**Identification of a crystal with a prescribed elastic constant C13 among crystals of space group I4mm**

Calculations with PET-OMat-S in UPET 0.3.1 are performed on one candidate at a time to find which of 14 crystals of space group I4mm has an elastic constant C13 of 60.2 GPa, within 3.0 GPa.

The mean nearest-neighbour distance of each candidate, known from earlier calculations, is listed in the following table.

```
candidate     mean nearest-neighbour distance (Å)
Nb3ZnNi                                    2.7218
ZrHfGa6                                    2.8125
Ti2CrC2N                                   2.0913
NiCu2AuSn2                                 2.5891
Ti2Ta2VN5                                  2.1093
YCdPt                                      2.9523
Al6CuRuMo                                  2.5318
HfTaWC3                                    2.2149
CaFe2AsP                                   2.3966
NaRhGe3                                    2.6111
WSiGe                                      2.6503
HfTiCrN3                                   2.0596
Nb2V2Si4As3P                               2.5580
Ti2VC2N                                    2.1061
```

Among crystals of space group I4mm, a larger mean nearest-neighbour distance has been found in earlier results to go mostly with a lower elastic constant C13, and the selection was guided accordingly.

A value of 123.8 GPa is found for the first candidate, Nb3ZnNi. This result is too high, so a crystal with a larger mean nearest-neighbour distance is taken next: YCdPt, with a mean nearest-neighbour distance of 2.9523 Å. It gives 62.4 GPa. This crystal meets the target within the tolerance and is thus the one being looked for.